The biaxial strain in the (001) plane at which the mean nearest-neighbour distance of GdBrO (P4/nmm) attains 2.572 Å, to within 0.002 Å, is to be determined. For this purpose, calculations are carried out with PBE+D3(BJ) using VASP. The settings open to calculation are restricted to -3, -2, -1 and 0 %.

A first calculation is made at -3 %, giving 2.540 Å. Because the current result is too low and stretching a crystal usually moves its atoms apart, the search proceeds to -1 %. The value found there is 2.561 Å.

From a straight line through the two most recent results, the target is expected at about 0.0 %. At 0 %, the closest setting available, 2.571 Å is obtained. Since this falls within the tolerance, the search is complete, three runs having been made.